## Biaxial strain in the (001) plane as a route to a target mean nearest-neighbour distance in Hf4ZnSn (C2/m)

For Hf4ZnSn (C2/m), we seek the biaxial strain in the (001) plane at which the mean nearest-neighbour distance comes to 3.02 Å within 0.01 Å, using revPBE calculations in SIESTA 5.4.2. Calculations are available only at -3, -1.5, 0, +1.5 and +3 %, so the answer must be chosen from these settings.

A first calculation at 0 % yields 2.97 Å.

It is known that stretching a crystal usually moves its atoms apart. The present value is too low, so the search moves to +3 % and obtains 3.02 Å. The target of 3.02 Å is thereby reached within the tolerance, after two runs in total.